The question here is at which biaxial strain in its plane the ionisation energy of NbReMo2S8 (single layer) reaches 5.62 eV, within 0.01 eV, and calculations with PBEsol in VASP are used to answer it. The calculations, however, can be carried out only at the settings 0, +1, +2 and +3 %, and the answer must therefore be sought among these values.

At +3 %, the starting point, the result is 5.51 eV. Since the first run used a boundary setting and fell short of the target, there was no choice about the direction in which to proceed. The following run, with +1 %, gave 5.58 eV. A linear estimate from the last two results places the target at about -0.1 %, so the next run is made at 0 %, the closest setting available, and gives 5.62 eV. That is close enough to 5.62 eV, so no further run is needed.